## Matching a wanted maximum atomic spin moment within crystals of space group P-3m1 that contain oxygen

The aim is to find, among 10 crystals of space group P-3m1 that contain oxygen, one whose maximum atomic spin moment comes to 6.7 μB, within 0.3 μB. I ran PBE in VASP 6.6.1 for one candidate at a time. Each candidate's mean nearest-neighbour distance is known from earlier calculations and is given in the following table.

```
candidate   mean nearest-neighbour distance (Å)
ZnCu2SiO4                                1.8730
La3TiAl2O9                               2.0700
La3Ti2AlO9                               2.0851
Li2CoNiO4                                1.9993
ScFeAu2O4                                2.0637
K2CoNiO4                                 2.1565
Na2CoNiO4                                2.0697
Gd8SeS3O8                                2.4345
Gd2SO2                                   2.4337
MnNi2O3                                  2.1193
```

The choice of candidates follows earlier results for crystals of space group P-3m1 that contain oxygen: there, those whose mean nearest-neighbour distance is larger mostly have a maximum atomic spin moment that is larger as well. I calculated MnNi2O3 first. The result was 4.1 μB. That is too low, so I moved to a crystal with a larger mean nearest-neighbour distance: K2CoNiO4, at 2.1565 Å. It gave 0.8 μB. K2CoNiO4 did not follow the rule of thumb: its result moved away from the target. So the mean nearest-neighbour distance is only part of the picture, and the search continued. Since the result was too low, the next candidate needed a larger mean nearest-neighbour distance. I chose Gd8SeS3O8, with 2.4345 Å, and got 6.8 μB. With this result within the tolerance, the search is over after three runs, and this is the crystal I was after.